Which of the films that contain boron has the wanted net spin moment per atom?

Among 9 films that contain boron, one with a net spin moment per atom of 0.44 μB, within 0.01 μB, is wanted. The calculations are done with PBEsol in the unnamed code, candidate by candidate.

The table below collects the mean nearest-neighbour distance of the candidates, taken from earlier calculations.

| candidate | crystal structure | film | mean nearest-neighbour distance (Å) |
|---|---|---|---|
| NdB6(110) | Pm-3m | 8.7 Å | 1.8441 |
| CrB2(10-11) | P6/mmm | 7.7 Å | 1.8344 |
| FeNiB2(010) | Amm2 | 8.6 Å | 1.9246 |
| Zr3FeCo2B3C3(100) | – | 10 Å, Fe at the surface | 1.8192 |
| Fe2Ni3PdB3(010) | – | 8 Å, Pd at the surface | 2.0245 |
| CeB6(111) | Pm-3m | 4.7 Å | 1.7901 |
| Zr3MnCo2B3C3(100) | – | 10 Å, Mn at the surface | 1.8136 |
| FeCoMoB4(001) | – | 12 Å, Co at the surface | 1.9241 |
| Fe2MoB4(001) | Immm | 12.5 Å | 1.9334 |

The choice of candidate is guided by earlier results for films that contain boron, in which a larger mean nearest-neighbour distance mostly came with a larger net spin moment per atom.

We begin with Zr3MnCo2B3C3(100). Its net spin moment per atom comes out as 0.23 μB.

Since the result is below the target, we look for a larger mean nearest-neighbour distance. FeCoMoB4(001), at 1.9241 Å, gives 0.04 μB.

Here the rule of thumb fails: the result for FeCoMoB4(001) lies further from the target. Other things besides the mean nearest-neighbour distance matter, and we go on. Since the result is below the target, we look for a larger mean nearest-neighbour distance. Fe2Ni3PdB3(010), at 2.0245 Å, gives 0.44 μB.

Since this is close enough to 0.44 μB, we have found the crystal and stop here after three runs.